The task here is to find the strain along [100] under uniaxial stress at which ZrTi4N5 (I4/m) has a uniaxial stress of −12.1 GPa, allowing 1.0 GPa either way. The calculations use PBE in VASP. I can only run the calculation at the following settings: -2.4, -1.2, +1.2 and +2.4 %.

My first run is at +2.4 %. The result is 10.1 GPa. My result is too high at this point. Since more stretching needs more tensile stress, the next setting should be −1.2 %. It gives −5.9 GPa. If I draw a straight line through the last two results, it meets the target near −2.6 %. I run the closest available setting, −2.4 %, and obtain −12.4 GPa. With this I have reached −12.1 GPa within the tolerance, after three runs in all.